Finding the biaxial strain in the (001) plane that gives CsCdCl3 (cubic perovskite) a target band gap

We look for the biaxial strain in the (001) plane at which CsCdCl3 (cubic perovskite) has a band gap of 2.296 eV, within 0.010 eV, and run r2SCAN calculations in VASP 6.6.1 to find it. The data set contains runs at 0, +1.5, +3 and +4.5 % only.

Starting at 0 %, the calculation gives 2.457 eV. A value that is too high at the outermost setting leaves only one direction open. The search therefore tries +1.5 % next and obtains 2.381 eV. From a linear estimate through the last two points, the target lies near +3.2 %. We take +3 %, the nearest setting, and get 2.319 eV. We keep the direction and extend the step to +4.5 %, which returns 2.266 eV. No setting meets the target. The results at +3 % and +4.5 %, two neighbouring settings, bracket 2.296 eV, but neither lies within the tolerance. The closest is +3 %, with 2.319 eV, and a straight line between the two results reaches the target at about +3.7 %.